# Finding a target Debye temperature among crystals of space group Imm2

This search goes through 12 crystals of space group Imm2, calculating the Debye temperature of each in turn with PBE in the unnamed code, until one reaches 559.6 K within 20.0 K. From earlier calculations, each candidate has a known volume per atom:

| candidate | volume per atom (Å³) |
|---|---|
| Zr3Hf3N8 | 13.6 |
| PtSnSe2S2 | 24.7 |
| Cs3Rb2Ca2As3 | 39.3 |
| ZnHg2S3 | 24.4 |
| GaIn2Sb3 | 34.2 |
| Zn5TeSe3S | 24.0 |
| TiNbMo2 | 16.4 |
| YScInN3 | 13.1 |
| TiNb3N4 | 10.7 |
| Si2N2O | 12.3 |
| TiSnP2N6 | 13.6 |
| TaVN2 | 9.9 |

The choice is guided by earlier results for crystals of space group Imm2: where the volume per atom is larger, the Debye temperature is mostly lower.

The first candidate is Cs3Rb2Ca2As3, and its Debye temperature comes out as 160.2 K. Too low. Turning to a smaller volume per atom, the next candidate is Zn5TeSe3S (24.0 Å³), which gives 266.9 K. Since the result falls short of the target, Si2N2O follows, with a smaller volume per atom of 12.3 Å³, and yields 814.0 K. Drawing a straight line through the last two points suggests a volume per atom of roughly 17.7 Å³, so TiNbMo2 (16.4 Å³) is next. It gives 369.1 K. Below target, so the search moves to a smaller volume per atom: YScInN3 at 13.1 Å³ gives 552.4 K. The search ends here, after five runs: this crystal meets the target, 559.6 K.